At which pressure does the lattice parameter c of InCu (R-3m) come to 12.3355 Å, within 0.0200 Å? This question is addressed by PBE calculations performed with VASP. Runs are available exclusively at 0, 5, 10, 15 and 20 GPa, and no intermediate settings were examined.

An initial run at 0 GPa yields 12.6444 Å. The result to date is too high. It is established that pressure usually shortens the lattice parameters, so the search continues with 5 GPa, for which a value of 12.5631 Å is obtained.

A linear estimate based on the last two runs places the target near 19.0 GPa. The closest setting available is 20 GPa, which yields 12.2769 Å. A straight line through the last two runs reaches the target at approximately 16.9 GPa. The nearest available setting, 15 GPa, gives 12.3413 Å. The result agrees with 12.3355 Å to within the tolerance, so the search ends here, after four runs in total.